The task is to find the uniaxial strain along z at which the volume per atom of HfN (rock salt) reaches 11.65 Å³, within 0.02 Å³. We answer this with r2SCAN calculations in the unnamed plane-wave code. Runs can only be done at the following settings: 0, +0.5, +1, +1.5, +2, +2.5 and +3 %.

Starting at 0 %, we obtain 11.59 Å³.

We know that stretching a crystal usually gives it more volume. With the current value too low, that points towards +0.5 %, and the run there gives 11.64 Å³.

That is close enough to 11.65 Å³, and the search ends after two runs.